The search covers 10 single layers. The target is an electron affinity of 4.521 eV with a tolerance of 0.090 eV, and each candidate is calculated singly with rSCAN in GPAW 26.7.0. The crystal structures were relaxed beforehand with r2SCAN. The table below lists the band gap for each candidate. These values come from earlier calculations.

| candidate | band gap (eV) |
|---|---|
| VReS4 | 1.15 |
| Al3TeSeS | 2.12 |
| TiSn3S8 | 0.83 |
| TiPt2TeSe4S | 0.20 |
| In3TeSeS | 1.83 |
| NbS2Cl2 | 1.94 |
| CuF2 | 1.59 |
| InI3 | 2.20 |
| Hf3TeSeS4 | 1.15 |
| Ga3TeSeS | 2.16 |

Earlier work on single layers links the band gap to the electron affinity inversely. Where the band gap is larger, the electron affinity mostly falls. This guides the selection.

The calculation begins with Hf3TeSeS4 and yields 4.980 eV.

This result is too high. A crystal with a larger band gap is taken next. This is CuF2, with a band gap of 1.59 eV, and it gives 6.411 eV.

With CuF2, the value moved away from the target instead of toward it. The band gap does not account for everything. The search is continued. Since the result is too high, a candidate with a larger band gap is chosen. InI3 has a band gap of 2.20 eV and gives 4.531 eV.

This is the crystal that was looked for. No further candidate needs to be examined.